Among 9 crystals that contain indium, a crystal with a maximum zone-centre phonon frequency without LO shift of 276.3 cm⁻¹, to within 10.0 cm⁻¹, was sought. Candidates were calculated one after another with AM05, using SIESTA. Earlier calculations had already provided the mean nearest-neighbour distance for each candidate, as shown below.

```json
[
  {"candidate": "AlIn2Sb3 (Imm2)", "mean nearest-neighbour distance (Å)": 2.729},
  {"candidate": "InAs (wurtzite)", "mean nearest-neighbour distance (Å)": 2.655},
  {"candidate": "InN (zinc blende)", "mean nearest-neighbour distance (Å)": 2.178},
  {"candidate": "AlGaInAs3 (P3m1)", "mean nearest-neighbour distance (Å)": 2.494},
  {"candidate": "YInAu2 (Heusler)", "mean nearest-neighbour distance (Å)": 2.978},
  {"candidate": "MgIn (CsCl type)", "mean nearest-neighbour distance (Å)": 3.114},
  {"candidate": "InB3P4 (P-43m)", "mean nearest-neighbour distance (Å)": 2.100},
  {"candidate": "GaIn4As4P (I-4m2)", "mean nearest-neighbour distance (Å)": 2.584},
  {"candidate": "In2Ni (antifluorite)", "mean nearest-neighbour distance (Å)": 2.656}
]
```

Among crystals that contain indium, a larger mean nearest-neighbour distance had been found mostly to go with a lower maximum zone-centre phonon frequency without LO shift in earlier results. The search made use of this trend.

Starting with InB3P4, the calculation gave 656.7 cm⁻¹.

The value lay above the target, so the search moved to a larger mean nearest-neighbour distance. For YInAu2, with 2.978 Å, the calculation gave 157.4 cm⁻¹.

A linear estimate based on the last two results gave a mean nearest-neighbour distance of about 2.769 Å. The candidate AlIn2Sb3, with 2.729 Å, was closest and resulted in 304.8 cm⁻¹.

The search, which comprised three runs in total, did not produce the wanted crystal. Its guiding rule and the results obtained up to that point required a mean nearest-neighbour distance from 2.729 Å to 2.978 Å, and no remaining candidate met this condition. The nearest result, 304.8 cm⁻¹, belonged to AlIn2Sb3.